The target is a band gap of 3.89 eV for GaAlN2 (P-4m2). A deviation of up to 0.01 eV is acceptable. We change the biaxial strain in the (001) plane and calculate with HSE06@PBE in GPAW. Keep in mind how the structures were prepared. They were relaxed earlier with PBE. Keep in mind that only a few settings are available. They are -2, -1, 0, +1 and +2 %.

The first run is at 0 %. It gives 3.95 eV. The target is lower than this. With only one run, the direction is unknown. So we also calculate at +2 %, which yields 3.84 eV. Let us use a straight line through the last two results. It suggests about +1.1 %. The closest setting we can run is +1 %. The result there is 3.89 eV. This result is within the tolerance. No more runs are needed.